## Tuning the lattice parameter a of Cd3Te2S (Cm) by pressure

Target: lattice parameter a of Cd3Te2S (Cm) equal to 19.5527 Å, tolerance 0.0200 Å. Variable: pressure. Method: optB88-vdW. Program: SIESTA 5.4.2. Runs are available only at the following settings: 0, 0.5, 1 and 2 GPa.

The first run is made at 0 GPa and gives 19.6281 Å. Because pressure usually shortens the lattice parameters, and the value obtained so far is too high, the search moves to 1 GPa. This run gives 19.4789 Å. Assuming a linear dependence between the last two runs gives 0.51 GPa. The closest setting available, 0.5 GPa, yields 19.5484 Å. This is within the tolerance, and the search ends.